Finding the biaxial strain in the (010) plane that gives SnSiO4 (Cmmm) a chosen strain normal to the plane

Which biaxial strain in the (010) plane gives SnSiO4 (Cmmm) a strain normal to the plane of −0.358 %, within 0.040 %? To find out, we calculate the strain normal to the plane with MACE-MPA-0 in MACE at several settings. The choice is restricted to -1.5, -0.75, +0.75 and +1.5 %, since these are the only settings at which a run can be made.

At −1.5 %, the starting point, the result is 0.387 %. So far the value is too high. Physics gives a clear hint here: a crystal that is stretched in a plane usually gets thinner across it. Following that hint, we move to +0.75 % and obtain −0.176 %. A linear estimate from the last two runs puts the target near +1.48 %. The nearest setting we can use is +1.5 %, and it gives −0.341 %. That is close enough to the target of −0.358 %, so we stop.